Target mean nearest-neighbour distance among crystals that contain carbon

The mean nearest-neighbour distance was to come to 1.943 Å, within 0.010 Å, for one of 13 crystals that contain carbon. The candidates were calculated singly with PBEsol in the unnamed code. The candidates, with their mean atomic mass as already known:

\begin{tabular}{lr}
\hline
candidate & mean atomic mass (u) \\
\hline
Ta2VWC2 (P3m1) & 103.5 \\
TaNb3C4 (Pm-3m) & 63.5 \\
TaNbVC3 (C2/m) & 60.1 \\
Hf2TaC3 (P-3m1) & 95.7 \\
ZrMo3CN3 (Amm2) & 54.1 \\
Ag2CO3 (C2/m) & 46.0 \\
HfTiCN (P4/mmm) & 63.1 \\
TiTaC (Imma) & 80.3 \\
Si7GeC8 (P3m1) & 22.8 \\
AlInCO (P3m1) & 42.5 \\
AlRuWC (P-6m2) & 81.0 \\
Si4GeC3 (Pm) & 27.6 \\
Ti2Ta3V2C7 (R-3m) & 58.9 \\
\hline
\end{tabular}

Previous results for crystals that contain carbon indicated that the mean nearest-neighbour distance mostly rose with the mean atomic mass, those with a higher mean atomic mass having a larger mean nearest-neighbour distance. The search followed this. AlRuWC came first and gave a mean nearest-neighbour distance of 2.229 Å. The result was too high. Next came AlInCO, with a lower mean atomic mass of 42.5 u, which gave 1.999 Å. Drawing a straight line through the last two results gave a mean atomic mass of about 33.1 u. Si4GeC3, at 27.6 u, was closest among those left and gave 1.950 Å. Its result matched 1.943 Å within the tolerance, which made it the crystal looked for.